Candidates from crystals of three elements with a required minimum direct gap

The question here is which of 12 crystals of three elements has a minimum direct gap of 3.074 eV, within 0.100 eV. The minimum direct gap is calculated one candidate at a time with rev-vdW-DF2 in VASP. Previous calculations have established the formation energy of each candidate. These values are collected here.

| candidate | structure | formation energy (eV/atom) |
|---|---|---|
| SrGeS3 | R3m | −0.7450 |
| GePbS2 | Pmc2_1 | −0.5177 |
| LaScO3 | P2/m | −3.5805 |
| HfSnS4 | P3m1 | −1.1167 |
| Mo2Te3S | Cm | −0.4241 |
| B2CO | P3m1 | −0.8325 |
| Ge3Te2Se | P3m1 | −0.1470 |
| Sn4SeS7 | P3m1 | −0.4868 |
| ZnSnO2 | Pmm2 | −1.2818 |
| Pb2Bi2Se5 | P-3m1 | −0.4683 |
| Sr2MgS3 | P-3m1 | −2.0389 |
| Ga8Se7S | Pm | −0.5838 |

Since earlier results for crystals of three elements show that a higher formation energy mostly goes with a smaller minimum direct gap, the formation energy serves as a guide in this search.

For Ga8Se7S, the first crystal calculated, the result is 0.740 eV. The result lies below the target. We therefore move to a lower formation energy and calculate LaScO3 (−3.5805 eV/atom), which yields 3.071 eV. Since this is within the tolerance of the target, no further crystals need to be examined.